### Setting the transverse strain of BaSrTi2O6 (Fm-3m) by varying the strain along [111] under uniaxial stress

In this section I look for the strain along [111] under uniaxial stress that brings the transverse strain of BaSrTi2O6 (Fm-3m) to 0.74 %, within 0.07 %, with calculations done in the unnamed plane-wave code at the PBEsol level. Only the settings -3, -1.5, +1.5 and +3 % were available for the runs.

A first run was made at +1.5 % and gave -0.34 %.

It is known that a crystal that is stretched in one direction usually shrinks across it. As the current value was too low, this pointed towards -1.5 %, and that run returned 0.35 %.

Drawing a straight line through the last two results, the target would be reached at about -3.2 %. The closest setting available is -3 %, and it gives 0.72 %.

This is close enough to the target of 0.74 %, so the search ended after three runs.